Target: a density of 11.67 g/cm³ ± 0.02 g/cm³ for ZrTa2C3 (C2/m). Setting varied: biaxial strain in the (001) plane. Method: PBEsol in VASP. Runs are available only at 0, +0.75, +1.5 and +2.25 %.

The search starts at +2.25 %, where the value is 11.46 g/cm³. The result so far is too low. Since stretching a crystal usually lowers its density, the next run uses +1.5 %, which gives 11.57 g/cm³. The last two results, joined by a straight line, point to about +0.82 %. We run the nearest available setting, +0.75 %, and obtain 11.68 g/cm³. The value falls inside the tolerance, and the search ends here.